# Strain along [1-100] under uniaxial stress as a route to a target volume per atom in PtRu3 (R-3m)

To find the strain along [1-100] under uniaxial stress that brings the volume per atom of PtRu3 (R-3m) to 14.11 Å³ within 0.01 Å³, runs with MACE-MPA-0 in MACE are made at several settings. Runs could be performed at -4.5, -3, -1.5 and 0 % and at no other settings.

At 0 %, the first run yields 14.40 Å³. The value so far was too high. Since stretching a crystal usually gives it more volume, the next run moved to -1.5 %, which gave 14.29 Å³. A straight line through the last two runs reaches the target at about -4.0 %. The nearest available setting is -4.5 %, which gives 14.11 Å³. Since this is within the tolerance of the target value, the search was complete after three runs.